Task: find the strain along [110] under uniaxial stress that gives Si7C (P-4m2) a uniaxial stress of 2.03 GPa, within 0.20 GPa. The answer comes from MACE-MPA-0 calculations done in MACE. A run can be set up at -3, -1.5, +1.5 and +3 %, but not at any other setting.

At −3 %, the first value is −1.84 GPa. The current result is too low, and more stretching needs more tensile stress. The search therefore continues with −1.5 %, which gives −0.96 GPa. A linear estimate from the last two runs points to about +3.6 %. The closest setting on offer is +3 %. It gives 2.07 GPa. This is within the tolerance. The search is complete.